Looking through crystals of three elements for the right volume per atom

The question was which of 11 crystals of three elements had a volume per atom of 30.890 Å³, within 0.800 Å³. We calculated the volume per atom one candidate at a time, with PBE in the unnamed plane-wave code.

We already had the mean atomic mass for each candidate, as the table below shows.

| candidate | mean atomic mass (u) |
|---|---|
| NbMoO4 (Cmmm) | 42.14 |
| TaNbC (P-3m1) | 95.29 |
| GaTl6Sb (P-6m2) | 177.22 |
| Zn3GeO4 (R3m) | 41.60 |
| CrAgTe2 (R3m) | 103.77 |
| CuGeO2 (P4/nmm) | 42.04 |
| Hf3VO8 (P-4m2) | 59.53 |
| Ni2RuSi6 (Immm) | 43.00 |
| SrCaSi (Pnma) | 51.93 |
| LaTaO4 (C2/c) | 63.98 |
| Cu3Au5Sn8 (C2/m) | 132.82 |

We relied on a trend from earlier results for crystals of three elements: a higher mean atomic mass mostly came with a larger volume per atom.

First up was Zn3GeO4. Its volume per atom was 12.796 Å³. The value was too low. Next came GaTl6Sb, a crystal with a higher mean atomic mass (177.22 u), and it gave 30.498 Å³. So this was the crystal we had been looking for.